Screening films with (11-20) faces for a wanted surface energy

Among 12 films with (11-20) faces, the goal is a surface energy of 2.7 J/m², within 0.1 J/m². Candidates are calculated individually with PET-OMat-S+D3(BJ) using UPET.

The table below lists the mean nearest-neighbour distance of each candidate, as known from earlier calculations.

| candidate | crystal structure | film | mean nearest-neighbour distance (Å) |
|---|---|---|---|
| AlN(11-20) | wurtzite | 11.0 Å | 1.85 |
| LaGdO3(11-20) | P3m1 | 3.8 Å | 2.19 |
| Al2GaSbAs2(11-20) | P3m1 | 8.3 Å | 2.49 |
| GaInN2(11-20) | P3m1 | 6.7 Å | 1.96 |
| Zn5Te3S2(11-20) | R3m | 6.1 Å | 2.42 |
| In5SbP4(11-20) | R3m | 8.5 Å | 2.57 |
| ZrRuN2(11-20) | R-3m | 10.0 Å | 2.13 |
| In2SbAs(11-20) | P3m1 | 6.7 Å | 2.70 |
| LiNbO3(11-20) | R3c | 7.7 Å | 1.90 |
| ZnGeN2(11-20) | R3m | 8.0 Å | 1.86 |
| SiPbC2(11-20) | P3m1 | 6.8 Å | 1.94 |
| Al2InN3(11-20) | P3m1 | 4.9 Å | 1.88 |

Earlier results show that, for films with (11-20) faces, those with a larger mean nearest-neighbour distance mostly have a lower surface energy. The choice of candidates follows this.

1. The first candidate is LaGdO3(11-20), with a surface energy of 1.2 J/m².
2. Since the result is too low, I moved to a crystal with a smaller mean nearest-neighbour distance, namely AlN(11-20) (1.85 Å), which gives 2.7 J/m².

That is within tolerance, so this crystal is the answer to the search.